Finding a target formation energy among crystals that contain ruthenium

I want to find which of 13 crystals that contain ruthenium has a formation energy of -1.6716 eV/atom, within 0.1000 eV/atom. I calculate the formation energy for one candidate at a time with LDA in SIESTA.

From earlier calculations I already have the volume per atom of each candidate:

| candidate | structure | volume per atom (Å³) |
|---|---|---|
| Al2CoRu | P4/mmm | 12.022 |
| NiRuSi4 | P4/mmm | 13.712 |
| HfRu2PbO6 | P4/mmm | 11.318 |
| Ba2TaRuO6 | Fm-3m | 12.771 |
| Al2Ru | antifluorite | 15.974 |
| Nb3RuO8 | Immm | 11.151 |
| Al4CuRu | I422 | 14.701 |
| Al8Cu2PtRu | C222 | 14.842 |
| Ru2P | antifluorite | 13.621 |
| RuWN | R3m | 11.292 |
| Ni2RuGe6 | P-3m1 | 15.507 |
| Ni3RuSi8 | P4/mmm | 13.239 |
| Ba2TiRuO6 | Pmm2 | 12.246 |

Previous results for crystals that contain ruthenium link a larger volume per atom with a higher formation energy in most cases, and I choose the next candidate with that in mind.

1. The first candidate is NiRuSi4, and its formation energy comes out as -0.3993 eV/atom.
2. That is too high, so next is a crystal with a smaller volume per atom: Al2CoRu, at 12.022 Å³. It gives -0.6705 eV/atom.
3. Too high. I moved to Nb3RuO8, whose volume per atom is smaller (11.151 Å³), and got -2.7035 eV/atom.
4. Linear estimate: volume per atom about 11.593 Å³. Nearest remaining: HfRu2PbO6, 11.318 Å³. Result: -1.6185 eV/atom.

Close enough to -1.6716 eV/atom. This is the one.